We looked for the biaxial strain in the (110) plane at which Li2Fe2AsP (P4mm) has a volume per atom of 14.122 Å³, to within 0.040 Å³, using MACE-MPA-0 in MACE 0.3.16. Runs were only possible at 0, +1, +2 and +3 %.

The search began at 0 %. The result was 13.915 Å³. Because stretching a crystal usually gives it more volume and the last result was too low, the next setting followed directly: +1 %. Its run gave 14.146 Å³. The value was within the tolerance, so we stopped after two runs. Interpolating between the runs put the exact value of 14.122 Å³ at about +0.90 %.